This section searches 10 crystals that contain magnesium for an effective electron mass of 0.15 mₑ within 0.01 mₑ, calculating one candidate at a time with r2SCAN in VASP. The band gap of each candidate is known from earlier calculations and is listed in the following table.

| candidate | band gap (eV) |
|---|---|
| Mg3Zn2BeCd2S8 (Cmm2) | 2.96 |
| Mg2Si2GeO8 (C2/m) | 4.10 |
| Mg3Te2Se (C222) | 1.84 |
| MgSiSbAs (I2_12_12_1) | 1.01 |
| MgCdGeSnO6 (R3) | 2.29 |
| Mg3Zn3In4N8 (C2) | 0.31 |
| MgCdS2O8 (Amm2) | 4.59 |
| Mg6CdTe4Se3 (R3m) | 1.78 |
| MgZnCd6Hg2Se10 (P1) | 0.83 |
| MgCdO2 (Pmmn) | 1.65 |

In earlier results for crystals that contain magnesium, the band gap and the effective electron mass mostly rise together, a larger band gap corresponding to a larger effective electron mass. This trend directs the search.

The first calculation, for MgCdO2, yields an effective electron mass of 0.25 mₑ.

Being above the target, the result points to a crystal with a smaller band gap. For Mg3Zn3In4N8, with 0.31 eV, the calculation gives 0.06 mₑ.

A linear estimate from the last two results puts the target near a band gap of 0.94 eV. The closest remaining candidate is MgSiSbAs, with 1.01 eV, which yields 0.19 mₑ.

Joining the two most recent results by a straight line indicates a band gap of about 0.79 eV. Among those left, MgZnCd6Hg2Se10 (0.83 eV) lies nearest and gives 0.08 mₑ.

The search ends without a match. Judging by the results so far and by the rule that guided the search, the wanted crystal should have a band gap between 0.83 eV and 1.01 eV, yet none of the untried candidates falls in that interval. The closest result was that of MgSiSbAs, at 0.19 mₑ.